We now ask at which pressure the mean nearest-neighbour distance of Cu5W (P6_322) reaches 2.552 Å, to within 0.002 Å, and we answer this with calculations using WC in SIESTA. Here the choice is limited: a run can be performed at 0, 3, 6, 9 and 12 GPa, and at no other setting.

The first run, at 12 GPa, gives 2.505 Å. We know that pressure usually brings the atoms closer together. With the current value too low, this points us toward 6 GPa, and the run there gives 2.524 Å. Fitting a straight line to the last two points, we expect the target at about -2.8 GPa, so the next run is at 0 GPa, the nearest available setting. It yields 2.552 Å. Since this is within the tolerance of the target, the search ends at this point.